To determine the biaxial strain in the (0001) plane that gives MgCdSn2O6 (R3) a volume per atom of 12.084 Å³ (within 0.030 Å³), I performed calculations with PBEsol in VASP. Calculations are available only at the following settings: -2, -1, 0, +1 and +2 %.

A first calculation at +2 % yields 12.404 Å³.

The search has so far produced a value that is too high. As stretching a crystal usually gives it more volume, the setting to try next is 0 %. Its result is 12.134 Å³.

That step was in the right direction but too short. The next run, further on at −2 %, gives 11.872 Å³.

The target thus lies between the results at −2 % and 0 %, so I tried −1 %, which lies between them. It gives 12.001 Å³.

Since the results for −1 % and 0 % enclose the target of 12.084 Å³ and no setting lies between these two, the search cannot go further, although neither result is within the tolerance. A linear estimate puts the target at about −0.4 %. The best available setting is 0 %, with 12.134 Å³.